# Search over strain along [100] under uniaxial stress for a target volume per atom of TaNb2VC2 (Cm)

The task is to find the strain along [100] under uniaxial stress at which TaNb2VC2 (Cm) has a volume per atom of 13.39 Å³, within 0.01 Å³. The calculations use r2SCAN in VASP 6.6.1. The available settings are limited to 0, +1.2, +2.4 and +3.6 %.

The first run is at 0 % and gives 13.28 Å³. So far the value is too low. It is known that stretching a crystal usually gives it more volume. This points to +2.4 % as the next setting. The result is 13.39 Å³. This meets the target of 13.39 Å³. The search took two runs.